Search among 9 films with (100) faces that contain oxygen for one with a density of states near the Fermi level of 0.329 states/eV per atom, with a tolerance of 0.020 states/eV per atom. The density of states near the Fermi level of each candidate is calculated in turn, with LDA in VASP.

Known mean nearest-neighbour distances of the candidates, taken from earlier calculations:

| candidate | crystal structure | film | mean nearest-neighbour distance (Å) |
|---|---|---|---|
| Li3AlMo2O6(100) | C2/m | 9.0 Å | 1.92 |
| VIrO4(100) | Cmmm | 12.6 Å | 1.88 |
| V5S2O8(100) | – | 11 Å, S at the surface | 1.88 |
| TiWO4(100) | I-4m2 | 5.8 Å | 1.86 |
| MoSnO4(100) | Cmmm | 6.6 Å | 1.97 |
| VO2(100) | rutile | 4.5 Å | 1.77 |
| Ca2CuCl2O2(100) | I4/mmm | 3.8 Å | 2.23 |
| Bi2TeO2(100) | I4/mmm | 5.9 Å | 2.42 |
| V5Se2O8(100) | – | 11 Å, Se at the surface | 1.90 |

For films with (100) faces that contain oxygen, past results show a larger mean nearest-neighbour distance usually together with a lower density of states near the Fermi level. Candidates are picked accordingly. A first calculation on VIrO4(100) returns 0.791 states/eV per atom. The result lies above the target, so the search moves to a larger mean nearest-neighbour distance. Ca2CuCl2O2(100), at 2.23 Å, gives 0.200 states/eV per atom. The result lies below the target, so the search moves to a smaller mean nearest-neighbour distance. Li3AlMo2O6(100), at 1.92 Å, gives 0.340 states/eV per atom. That matches the target within tolerance, and the search ends with this crystal.